Screening crystals of space group Cm for a target effective electron mass

Which of 10 crystals of space group Cm has an effective electron mass of 0.45 mₑ, to within 0.03 mₑ? To answer this, candidates are calculated one after another with PBEsol in SIESTA 5.4.2. The geometries were taken from an earlier relaxation with r2SCAN.

The candidates and their band gap, as known from earlier calculations, are given in the table below.

| candidate | band gap (eV) |
|---|---|
| AlIn3B2N6 | 0.8 |
| MgSiGeSnN4 | 0.9 |
| LuY2ScO6 | 3.9 |
| NbAl2SbO8 | 2.8 |
| Sc2NbSbO8 | 3.0 |
| Y3AlInN5 | 1.1 |
| Zn3SnO4 | 1.0 |
| AlGa3B2N6 | 2.9 |
| Al3InN4 | 2.6 |
| Sc2GaIn3N6 | 1.3 |

Earlier results for crystals of space group Cm show that those with a larger band gap mostly have a larger effective electron mass. This guides the choice of candidates.

The first candidate is Al3InN4, with a calculated effective electron mass of 0.27 mₑ. This is too low, so a crystal with a larger band gap is taken next. The choice is Sc2NbSbO8, with a band gap of 3.0 eV, and it gives 0.98 mₑ. According to a linear estimate based on the last two results, the target corresponds to a band gap of about 2.7 eV. NbAl2SbO8, at 2.8 eV, is the closest candidate remaining and gives 0.60 mₑ. The screening stops here without a result. Taken together, the computed values and the selection rule indicate a band gap between 2.6 eV and 2.8 eV for the wanted crystal, and none of the candidates still untried lies in that range. The value closest to the target of 0.45 mₑ was 0.60 mₑ, obtained for NbAl2SbO8.